## Selecting a crystal from crystals that contain cadmium by its effective electron mass

Which of 14 crystals that contain cadmium has an effective electron mass of 0.064 mₑ, within 0.010 mₑ? The effective electron mass is calculated for one candidate at a time with WC in GPAW. The crystal structures used here were relaxed beforehand with PBEsol.

For each candidate, the band gap is already known from previous calculations and is listed below.

| candidate | structure | band gap (eV) |
|---|---|---|
| Be2CdN2 | P-3m1 | 1.28 |
| Zn3CdSeS3 | Pm | 1.47 |
| MgCd3Sn4O8 | P3m1 | 0.39 |
| ZnBe2Cd3Se6 | P1 | 1.23 |
| Mg3Cd3SeS5 | P3m1 | 1.57 |
| BeCd2Te2Se | I-4m2 | 0.92 |
| Mg2Cd2Te2SeS | Pmm2 | 1.09 |
| Zn2Cd4Te3S3 | C2 | 0.54 |
| ZnGa4CdO8 | F-43m | 1.98 |
| Cd6SeS5 | P3m1 | 0.63 |
| CdP2O6 | C2/m | 3.03 |
| ZnCd2Te3 | C2 | 0.76 |
| MgZn2CdO4 | Pm | 0.75 |
| Cd4Te2SeS | Pmm2 | 0.38 |

Previous results for crystals that contain cadmium point to a common trend, in which candidates with a larger band gap mostly have a larger effective electron mass. This trend is used to pick the next candidate.

The search begins with Mg2Cd2Te2SeS, which gives 0.138 mₑ. To bring the value down, the next candidate should have a smaller band gap. The choice is ZnCd2Te3, at 0.76 eV, which gives 0.062 mₑ. This value matches 0.064 mₑ within the tolerance, so this crystal is the one that was looked for.